Among 12 crystals of space group C2/m that contain nitrogen, a shear modulus of 146 GPa (tolerance 2 GPa) is sought. Each candidate is calculated in turn with MACE-MPA-0+D3(BJ) using MACE. From earlier calculations, the formation energy values are as follows.

| candidate | formation energy (eV/atom) |
|---|---|
| Y2InN3 | -1.22 |
| Sc5InN6 | -1.75 |
| LaSc4InN6 | -1.55 |
| YSc2N3 | -1.99 |
| Sc2AlGa2N5 | -1.14 |
| Y2Sc9GaN12 | -1.86 |
| YScIn2N4 | -0.91 |
| Y2Sc2AlN5 | -1.73 |
| Sc4AlInN6 | -1.57 |
| YSc2In3N6 | -0.92 |
| Sc3GaIn2N6 | -0.99 |
| La3Sc2N5 | -1.59 |

The choice follows a trend seen in earlier results for crystals of space group C2/m that contain nitrogen: where the formation energy is higher, the shear modulus is mostly lower.

1. Run 1 is La3Sc2N5. Its shear modulus is 78 GPa.
2. Since the value is below the target, a candidate with a lower formation energy follows: Y2Sc9GaN12, at -1.86 eV/atom. Result: 144 GPa.

This is the crystal sought, and the search ends.